The pressure at which the lattice parameter b of ZrTi2Pb3O9 (Cmmm) attains 16.88 Å, within 0.01 Å, was located by means of r2SCAN calculations in VASP 6.6.1. Runs are available at 0, 1.5, 3 and 4.5 GPa and at no other settings.

The first run was performed at 3 GPa and gave 16.92 Å.

The value obtained so far was too high. Since pressure usually shortens the lattice parameters, the next run used 4.5 GPa, which gave 16.88 Å.

The result is within the tolerance, and no further runs were needed. In total the search took two runs.